Search over pressure for a prescribed density in Mo2S3O3 (C2/m)

The aim is to find the pressure at which the density of Mo2S3O3 (C2/m) equals 3.888 g/cm³ to within 0.009 g/cm³. Calculations were performed with PBEsol in VASP 6.6.1. The computed settings are restricted to 0, 2.5, 5 and 7.5 GPa.

The initial calculation at 0 GPa yields 3.756 g/cm³.
Because pressure raises the density and the present value is too low, setting 5 GPa was taken next. It gave 3.884 g/cm³.
The result agrees with the target of 3.888 g/cm³ within the tolerance, so no further runs were made.